At which strain along [0001] under uniaxial stress does CdHgTeSe (R3m) attain a volume per atom of 30.864 Å³, within 0.010 Å³? LDA calculations in CP2K address this. We considered exclusively the values -1, -0.5, 0, +0.5 and +1 %.

Initially, at 0 %, the value is 30.743 Å³.

Because stretching a crystal usually gives it more volume, a result that is too low points to +1 % as the next setting. This run gives 30.860 Å³. Agreement with the target of 30.864 Å³ is within the tolerance, which concludes the search after two runs.